## Reaching a wanted mean nearest-neighbour distance in SrPbP (P-6m2): a scan of the pressure

Using PBE in VASP 6.6.1, we search for the pressure that gives SrPbP (P-6m2) a mean nearest-neighbour distance of 3.0520 Å, within 0.0080 Å. At settings other than 0, 2, 4 and 6 GPa, no runs could be done.

The first run, at 0 GPa, gives 3.0671 Å. Up to this point the value was too high. It is known that pressure usually brings the atoms closer together, so the search moved to 4 GPa and obtained 2.9915 Å.

The target lies between the results at 0 GPa and 4 GPa, so the next run is at 2 GPa, between them. It gives 3.0258 Å. No available setting meets the target. The results for 0 GPa and 2 GPa enclose 3.0520 Å, yet both lie outside the tolerance. Of these, 0 GPa comes closest with 3.0671 Å. Interpolating in a straight line gives about 0.7 GPa for the setting that would match.

All of these runs are collected in the following table in the order they were carried out.

```
pressure (GPa)  mean nearest-neighbour distance (Å)
0                                            3.0671
4                                            2.9915
2                                            3.0258
```